The biaxial strain in the (001) plane at which the density of MgF2 (rutile) reaches 2.95 g/cm³, within 0.01 g/cm³, is sought by calculations with PBE in VASP. Calculations are available for -1.5, 0, +1.5 and +3 % only.

The search is started at 0 %, which gives 3.06 g/cm³.

It is known that stretching a crystal usually lowers its density. As the current value is too high, +1.5 % is run next and gives 2.99 g/cm³.

Linear estimation from the last two results gives about +2.4 %. At +3 %, the nearest setting available, 2.93 g/cm³ is obtained.

The target of 2.95 g/cm³ falls between the results for +1.5 % and +3 %, which are adjacent settings, yet neither result is within the tolerance. +3 % comes closest, at 2.93 g/cm³. A straight line between the two results gives about +2.5 %.